The question was which of these 8 crystals that contain lanthanum has a formation energy of -0.727 eV/atom, give or take 0.100 eV/atom. I ran the candidates one by one with SevenNet-l3i5 in SevenNet. Here is the mean nearest-neighbour distance of each candidate from earlier calculations.

\begin{tabular}{lr}
\hline
candidate & mean nearest-neighbour distance (Å) \\
\hline
LaAgSb2 (P4/nmm) & 3.060 \\
LaCu2Ge2 (I4/mmm) & 2.633 \\
LaCo3Si2 (P6/mmm) & 2.468 \\
LaLuYScO6 (R3) & 2.185 \\
La2MgSiO6 (R-3) & 1.974 \\
SrLaPd4As4 (C2/m) & 2.705 \\
La3ZrO (Pm-3m) & 2.752 \\
LaAl2BiO6 (P4\_2/mcm) & 2.036 \\
\hline
\end{tabular}

The choice follows a trend seen for crystals that contain lanthanum: where the mean nearest-neighbour distance is larger, the formation energy is mostly higher too.

The first candidate was LaCu2Ge2. Its formation energy came out at -0.565 eV/atom. The value was too high, so the next candidate needed a smaller mean nearest-neighbour distance. LaCo3Si2 has 2.468 Å. Its result was -0.660 eV/atom. That matches -0.727 eV/atom within the tolerance. This is the one. It took two runs.